Which pressure brings the volume per atom of Co2NiGe6 (P-3m1) to 13.790 Å³? We accept results within 0.050 Å³. Each run is done with GPAW at the LDA level. The list of possible settings is fixed: 0, 3, 6, 9 and 12 GPa. Runs at other settings are not possible.

We start at 0 GPa. The result is 14.318 Å³. The search stands at a value that is too high. It is known that pressure lowers the volume per atom. Following that, the next setting is 3 GPa. It gives 14.039 Å³. The last two runs suggest, by a straight line, a setting of about 5.7 GPa. The closest we can use is 6 GPa. It gives 13.788 Å³. We have our setting. 6 GPa yields 13.788 Å³, within range of 13.790 Å³, after three runs.

The runs above are summed up in the next table. Rows follow the order of the runs.

```
pressure (GPa)  volume per atom (Å³)
0                             14.318
3                             14.039
6                             13.788
```